Calculations with PBEsol in the unnamed code determine at which pressure the mean nearest-neighbour distance of Rb4MoPbCl12 (R-3m) reaches 2.676 Å within 0.003 Å. Computations were restricted to 0, 1, 2 and 4 GPa.

A first run at 2 GPa gives 2.660 Å. The result is too low. It is known that pressure usually brings the atoms closer together, which points to 0 GPa. The run at 0 GPa gives 2.698 Å. From a straight line through the last two results, the target lies at about 1.2 GPa. We run at 1 GPa, the nearest setting available, and obtain 2.677 Å. The target of 2.676 Å is thus met within tolerance, after three runs.